The aim is to find the pressure that gives ZrPtS4 (P2/c) a lattice parameter c of 6.1614 Å, within 0.0050 Å. This is worked out with a series of calculations using PBE+D3(BJ) in the unnamed plane-wave code. Results can be obtained for 0, 1, 2 and 4 GPa and nothing in between.

A first calculation at 4 GPa yields 6.0696 Å.

Physics gives a clear hint here, since pressure usually shortens the lattice parameters. As the value so far is too low, the next step is 2 GPa, which yields 6.1136 Å.

The linear estimate from the last two runs is about −0.2 GPa. The nearest setting to that is 0 GPa, and the run there gives 6.1612 Å.

That is within the tolerance, so the search ends here after three runs.